Task: pick out, from 14 crystals of space group P3m1, one with an effective hole mass of 0.385 mₑ (within 0.020 mₑ). The effective hole mass comes from PBEsol runs in Quantum ESPRESSO 7.5, one crystal per run. Each candidate's minimum direct gap is already known from earlier work. Here they are.

```
candidate,minimum direct gap (eV)
ZnBeTe2,1.824
LiSbSe2,0.381
Zn3HgTe4,0.367
ZnHgS2,0.345
Mg3Zn2CdTe6,1.090
Sc2AlInN4,1.724
Al3GaAs2P2,1.294
GeC5,2.492
Mg3Zn2CdS6,1.890
Mg3TeSeS,1.348
AlGa5N6,2.140
YAlGa2N4,2.049
Mg2Cd2TeSe3,0.875
Mg3Zn2CdSe6,1.206
```

For crystals of space group P3m1, earlier results link minimum direct gap and effective hole mass. Where the minimum direct gap is larger, the effective hole mass is mostly larger too. That steers the search. Start with Sc2AlInN4. The calculated effective hole mass is 0.616 mₑ. Too high. The next candidate should have a smaller minimum direct gap. We take Mg2Cd2TeSe3 (0.875 eV), which gives 0.391 mₑ. This crystal meets the target of 0.385 mₑ. The search is complete.